This problem asks for the biaxial strain in the (010) plane that brings the mean nearest-neighbour distance of ScAlN2 (Cm) to 1.945 Å, within 0.001 Å. Each run is a PBE calculation in VASP. A run may be performed at each of the settings -1.5, -1, -0.5 and 0 %, but at no other setting.

At 0 %, the first calculation yields 1.947 Å. With the value too high, the choice of the next setting follows from physics: stretching a crystal usually moves its atoms apart. The run at −0.5 % gives 1.944 Å. The target is thus met within the tolerance, and the search concludes after two runs.